## Searching crystals of space group Immm for a wanted band gap

Using PBE in GPAW, we calculate the band gap of 8 crystals of space group Immm one at a time until one comes to 1.792 eV, within 0.100 eV. We took the crystal structures as relaxed beforehand with LDA. Each candidate comes with a known mean atomic mass, as listed below.

| candidate | mean atomic mass (u) |
|---|---|
| Zr2GeSnO8 | 41.8 |
| Si3GeO8 | 23.7 |
| Sc3In2N5 | 43.5 |
| Co2NiSi6 | 38.3 |
| Hf2GeSnO8 | 56.4 |
| SiGeSn2O8 | 38.8 |
| SiGe3O8 | 31.2 |
| TaNb2C3 | 67.1 |

To choose the next candidate, we rely on a trend seen in earlier results for crystals of space group Immm: a higher mean atomic mass mostly comes with a smaller band gap.

1. For the first candidate, Si3GeO8, the calculation gives 4.124 eV.
2. That is too high, so next comes a crystal with a higher mean atomic mass: Sc3In2N5, whose mean atomic mass is 43.5 u. It gives 1.015 eV.
3. A linear estimate from the last two results places the target near a mean atomic mass of 38.6 u. The closest remaining candidate is SiGeSn2O8, at 38.8 u, which gives 1.849 eV.

The value agrees with the target within the tolerance, and the search is complete after three runs.